**Searching crystals of space group Cmmm for a given shear modulus**

Candidates: 9 crystals of space group Cmmm. Target shear modulus: 26.62 GPa, within 3.00 GPa. Method: PET-OMAD-S in UPET 0.3.1, one candidate at a time.

Earlier calculations give the mean nearest-neighbour distance of each candidate:

```json
[
  {"candidate": "Pt4SiGe", "mean nearest-neighbour distance (Å)": 2.483},
  {"candidate": "W2MoO9", "mean nearest-neighbour distance (Å)": 1.901},
  {"candidate": "W2MoS9", "mean nearest-neighbour distance (Å)": 2.322},
  {"candidate": "W2MoS3O6", "mean nearest-neighbour distance (Å)": 2.007},
  {"candidate": "CaCu2Pt3", "mean nearest-neighbour distance (Å)": 2.624},
  {"candidate": "W2MoSe9", "mean nearest-neighbour distance (Å)": 2.448},
  {"candidate": "Au7Pd", "mean nearest-neighbour distance (Å)": 2.838},
  {"candidate": "TaWAs4", "mean nearest-neighbour distance (Å)": 2.714},
  {"candidate": "WSnO4", "mean nearest-neighbour distance (Å)": 2.008}
]
```

For crystals of space group Cmmm, mean nearest-neighbour distance and shear modulus tend to move in opposite directions. Earlier results show a larger mean nearest-neighbour distance mostly paired with a lower shear modulus. This steers the choice. The search starts with W2MoS3O6. The result is 74.30 GPa. Too high. Pt4SiGe, with a larger mean nearest-neighbour distance of 2.483 Å, comes next. It yields 50.96 GPa. That is too high. The next candidate has a larger mean nearest-neighbour distance: Au7Pd, at 2.838 Å. It gives 25.71 GPa. This crystal meets the target of 26.62 GPa. The search stops.